## Screening crystals of four elements for a specified formation energy

The task is to find, among 11 crystals of four elements, a crystal with a formation energy of -2.83 eV/atom within 0.05 eV/atom. We use r2SCAN in VASP 6.6.1 and treat the candidates one by one.

Previous calculations provide the volume per atom of all candidates, and the following table summarizes them.

| candidate | volume per atom (Å³) |
|---|---|
| Ti2WSiO8 (Pm) | 9.973 |
| CaMg2BiN (P4/mmm) | 19.158 |
| HfTi3C2N2 (Pmmm) | 10.451 |
| TaMoCN (P-6m2) | 10.758 |
| LiCdAuSn (F-43m) | 19.211 |
| Al3Ga2InN6 (P31m) | 11.532 |
| Zn2Hg2PbS5 (Imm2) | 24.391 |
| BeAg2PbS4 (I-42m) | 21.834 |
| ZnAlSbS (R3m) | 24.713 |
| MnGaTe2I (P2/m) | 31.642 |
| Mg2Co3Ni3C2 (P4mm) | 10.614 |

The choice of candidates draws on earlier results for crystals of four elements: within this group, a higher formation energy mostly accompanies a larger volume per atom.

A first calculation, for LiCdAuSn, returns -0.26 eV/atom.

The value lies above the target. We therefore choose Ti2WSiO8, with a smaller volume per atom of 9.973 Å³, and obtain -2.86 eV/atom.

With this crystal the search reaches its goal. It takes two runs in all.